Target: a formation energy of -2.087 eV/atom, within 0.070 eV/atom. Candidates: 10 crystals that contain lead. Each is calculated in turn with PBEsol in CP2K 2026.2. Earlier calculations give the volume per atom for every candidate. The table lists them.

| candidate | structure | volume per atom (Å³) |
|---|---|---|
| Ti2SnPb3O9 | Pmm2 | 13.39 |
| LaTaPb2O6 | R3 | 15.62 |
| Pd5SiPb | R3m | 16.72 |
| Cd2Pb2TeSe2S | Pm | 26.95 |
| SnPb3TeSe3 | Cm | 30.36 |
| GeSn2Pb3 | Imm2 | 37.62 |
| LiCuHgPbTe4 | I-4 | 32.48 |
| Li2SnPbTe4 | I-4 | 36.53 |
| SrCaFePbO6 | F-43m | 13.19 |
| SnPbSeS | R3m | 26.88 |

Earlier results cover crystals that contain lead. Within this group, the formation energy is mostly higher when the volume per atom is larger. This trend guides the next choice.

LiCuHgPbTe4 is calculated first. It gives -0.326 eV/atom.

The value lies above the target. So the next candidate should have a smaller volume per atom. Ti2SnPb3O9 is chosen, at 13.39 Å³. Its result is -2.046 eV/atom.

Its value meets the target of -2.087 eV/atom within the tolerance. The search stops with this crystal.